### Finding the share of Zn replaced by Mg that gives Zn2TeSe (I-42d) a set effective hole mass

The task is to set the share of Zn replaced by Mg so that the effective hole mass of Zn2TeSe (I-42d) is 0.36 mₑ, give or take 0.01 mₑ. We use LDA+U calculations in VASP. Before these calculations, the structures had been relaxed with a different method, r2SCAN. Only the following settings are possible for the runs: 0, 25, 50 and 75 %.

We begin with a run at 0 %. It gives 0.25 mₑ. The search started at one end of the range, and the result was too low. That leaves only the settings on one side. I chose 50 % for the next run. The result was 0.36 mₑ. So the target of 0.36 mₑ is met within the tolerance. It took two runs.